The task is to find the biaxial strain in the (111) plane at which ScGa3 (Cu3Au type) has a density of 6.399 g/cm³, to within 0.009 g/cm³, using calculations with r2SCAN in the unnamed plane-wave code. The calculations in this exercise can only be run at the following settings: -2.25, -1.5, -0.75 and 0 %.

Our first run is at -0.75 %, and it comes out at 6.282 g/cm³. Since the value is too low and stretching a crystal usually lowers its density, there is no need to test settings on the other side. The next run, at -1.5 %, produces 6.340 g/cm³.

A linear estimate from the last two runs puts the target at roughly -2.26 %. The nearest setting available is -2.25 %, which gives 6.395 g/cm³. This meets the target of 6.399 g/cm³ within the tolerance, and the search is complete.

Here are all the runs from this section, listed in the order they were carried out.

| strain (%) | density (g/cm³) |
|---|---|
| -0.75 | 6.282 |
| -1.5 | 6.340 |
| -2.25 | 6.395 |